Which of 13 crystals of three elements has an effective electron mass of 0.53 mₑ, within 0.02 mₑ? To find out, the effective electron mass is calculated with PBE+D3 in VASP for one candidate at a time. Before these calculations, the structures were relaxed with a different method, PBE+D3(BJ).

The table below lists the minimum direct gap of each candidate, as known from earlier calculations.

```
candidate	structure	minimum direct gap (eV)
In2PI	R3m	1.2
CdPbTe2	R3m	0.9
Sn4Se3S5	Cm	1.1
MgCdCl4	C2/m	4.1
MgZnBr4	P2/m	3.4
Mg2ZnCl6	C2/m	4.7
Ga4SeS3	P3m1	1.3
MgSbSe3	R-3	1.1
InSb3S6	R3m	0.4
SrIF	P4/nmm	4.4
In6Se5S	Cm	0.4
Ga6Se5S	Cm	0.9
GaInS2	P-6m2	1.0
```

We know from earlier results that, within crystals of three elements, a larger minimum direct gap usually comes with a larger effective electron mass, and we let this guide the choice. Our first calculation is for Sn4Se3S5, and the result is 0.44 mₑ. The result lies below the target, and we therefore turn to a crystal with a larger minimum direct gap: Ga4SeS3, whose minimum direct gap is 1.3 eV. It gives 0.18 mₑ. With Ga4SeS3 the value moves away from the target, which shows that the minimum direct gap is not the only factor. We carry on with the search. We are below the target, so a crystal with a larger minimum direct gap comes next. For Mg2ZnCl6, with 4.7 eV, the value is 0.52 mₑ. This crystal therefore meets the target of 0.53 mₑ within the tolerance, and the search ends after three runs.